### InN (wurtzite): choosing the biaxial strain in the (11-20) plane to reach a target density

This section describes a search: at which biaxial strain in the (11-20) plane does the density of InN (wurtzite) come to 6.73 g/cm³, within 0.01 g/cm³? The calculations were done with PBE, using CP2K. The choice is limited to -2.25, -1.5, -0.75 and 0 %. Runs at other settings are not possible.

The search begins at -1.5 %, with a result of 6.68 g/cm³. The result so far is too low, and stretching a crystal usually lowers its density. On that basis the search continues with -2.25 %, which returns 6.73 g/cm³. This is within the tolerance, so the search ends here.